The goal is an ionisation energy of 5.969 eV for ZnSiN2 (P3m1), give or take 0.020 eV. The question is what thickness of a film with (11-20) faces gets there. We use HSEsol calculations in VASP 6.6.1 to find out. These calculations start from structures that were already relaxed with r2SCAN. Runs were possible at a fixed set of settings only. These were 4.6, 6.1, 7.6 and 9.1 Å.

At 9.1 Å, the calculation gives 5.897 eV. The search began at an extreme setting. The result came out too low. Only settings on one side can raise it, so 7.6 Å is next. The new value is 5.974 eV. This is close enough to the target of 5.969 eV. The search stops after two runs.